### Choice of pressure to reach a specified lattice parameter c for BaZrCuO4 (I4mm)

Using VASP with PBEsol, a series of runs is made to locate the pressure at which the lattice parameter c of BaZrCuO4 (I4mm) matches 12.620 Å to within 0.020 Å. The set of permitted settings is limited to 0, 2, 4 and 8 GPa, and any run must use one of these.

A first calculation at 0 GPa returns 12.916 Å. It is known that pressure usually shortens the lattice parameters. With the present value too high, the search therefore moves to 4 GPa, which returns 12.753 Å. Fitting a straight line to the last two results puts the target at roughly 7.3 GPa. The closest setting that can be used is 8 GPa, and it gives 12.611 Å. The result is within tolerance, which concludes the search.